Search over biaxial strain in the (001) plane for a set mean nearest-neighbour distance in Ti3WSi4 (Pmm2)

This brief seeks the biaxial strain in the (001) plane that brings the mean nearest-neighbour distance of Ti3WSi4 (Pmm2) to 2.6285 Å within 0.0010 Å, using PET-MAD-S 1.6 in UPET 0.3.1. No settings other than -1, -0.5, 0, +0.5 and +1 % are available for calculation.

Starting at 0 % gives 2.6215 Å.
With the result too low and given that stretching a crystal usually moves its atoms apart, the search moves to +1 %: 2.6319 Å.
From the last two runs, a linear estimate places the target at roughly +0.67 %. The run at +0.5 %, the nearest setting, yields 2.6267 Å.
The target of 2.6285 Å sits between the results for +0.5 % and +1 %, two neighbouring settings, and neither is close enough. +0.5 % gives the nearer value, 2.6267 Å. A linear fit between the two suggests about +0.67 %.